For ZrTiSi2 (Pmn2_1), the aim is to find the biaxial strain in the (001) plane at which the in-plane stress becomes 1.4 GPa, within 0.3 GPa. This was done with PET-OMat-S, using UPET. I should say that runs are possible at -1, -0.5, +0.5 and +1 % and at nothing in between.

Starting at +1 %, the result was 2.8 GPa.

The value so far is too high. Since more stretching needs more tensile stress, the next setting belongs on the side that corrects this, so I tried −0.5 %, which gives −1.5 GPa.

A straight line through the last two runs reaches the target at about +0.51 %. The nearest setting available is +0.5 %, which gave 1.4 GPa.

This result is close enough to 1.4 GPa, so no further runs are needed. The search took three runs in total.